This entry searches for the share of S replaced by Te at which HfSnS4 (P2/m) has a mean nearest-neighbour distance of 2.6023 Å, within 0.0200 Å. All runs use PBE+D3(BJ) in VASP. Runs are available only at 0, 25, 50, 75 and 100 %.

The first run is at 100 %. It gives 2.8880 Å. The first run sat at an extreme setting and came out too high. That leaves settings on one side only. 75 % is next. It gives 2.7373 Å. A linear estimate from the last two runs puts the target at about 53 %. The next run is at 50 %, the nearest setting. Result: 2.6907 Å. By a straight line through the last two results, the target lies near 3 %. So the next run is at 0 %. It gives 2.5473 Å. The last two runs, joined by a straight line, point to about 19 %. The closest available setting is 25 %, which gives 2.6046 Å. This meets the target of 2.6023 Å. No further runs.